I looked for a crystal among 14 crystals of space group P-6m2 with a density of 5.31 g/cm³, within 0.20 g/cm³, calculating the density for one candidate at a time with PBE in the unnamed plane-wave code. I used the already known mean atomic masses of the candidates, collected in the following table.

```
candidate  mean atomic mass (u)
LiBBr4                     56.2
B2C                        11.2
Ru3B5                      44.7
Hf4Al3Cl                  103.8
SnPb2O3                    96.9
Ga2As                      71.5
B2SbI3                     87.3
VMoTe4                    109.5
AlSi2B                     23.5
Si2C3                      18.4
ZrAl5N6                    25.8
Zr5F                       79.2
Al2H5                       8.4
Sr2TeO                     79.7
```

Earlier results for crystals of space group P-6m2 show that those with a higher mean atomic mass mostly have a higher density. I used this to guide the choice of the next candidate. The density of LiBBr4, the first candidate, is 2.63 g/cm³. Since the result falls short of the target, the next candidate has a higher mean atomic mass. I took Hf4Al3Cl (103.8 u) and obtained 5.90 g/cm³. Linearly, the last two results suggest a mean atomic mass of roughly 95.2 u. The nearest remaining candidate, SnPb2O3 (96.9 u), gives 5.12 g/cm³. The search therefore ends here, with this crystal as the one sought.